We want the strain along [001] under uniaxial stress at which FeNi7 (Cmmm) has a density of 8.741 g/cm³. A deviation of up to 0.009 g/cm³ is acceptable. The calculations use EAM in LAMMPS. Runs are available only at -2.4, -1.2, 0, +1.2 and +2.4 %.

The first run, at 0 %, gives 8.825 g/cm³. So far the value is too high. We know that stretching a crystal usually lowers its density. The search therefore moves to +1.2 %. The result is 8.783 g/cm³. A straight line through the last two runs reaches the target at about +2.4 %. The nearest available setting is +2.4 %. It gives 8.747 g/cm³. That result is close enough to the target of 8.741 g/cm³. The search stops here.